This experiment searches 8 films with (11-20) faces for an ionisation energy of 3.263 eV, with a tolerance of 0.050 eV. The ionisation energy of each candidate is obtained separately with HSE06@PBE in GPAW 26.7.0. The crystal structures had been relaxed beforehand with PBEsol. The table below lists the band gap of each candidate, taken from earlier calculations.

| candidate | crystal structure | film | band gap (eV) |
|---|---|---|---|
| Zn2PI(11-20) | P3m1 | 8.1 Å | 2.83 |
| Al2SbAs(11-20) | P3m1 | 6.3 Å | 1.11 |
| MgZn2HgS4(11-20) | P3m1 | 7.8 Å | 2.98 |
| LaAlH6(11-20) | R-3m | 16.1 Å | 3.20 |
| Zn3Te2Se(11-20) | P3m1 | 8.4 Å | 2.61 |
| Zn4TeSe2S(11-20) | P3m1 | 8.0 Å | 2.85 |
| YNbSN2(11-20) | P-6m2 | 3.6 Å | 2.54 |
| K4ZnP2(11-20) | R-3m | 13.9 Å | 1.13 |

Among films with (11-20) faces, earlier calculations indicate that a larger band gap usually goes with a higher ionisation energy, and the search is guided accordingly. The first candidate is LaAlH6(11-20), and its ionisation energy comes out at 5.891 eV. Above target. Next: K4ZnP2(11-20), smaller band gap (1.13 eV). Result: 3.235 eV. The crystal sought has thus been found, and the search is complete.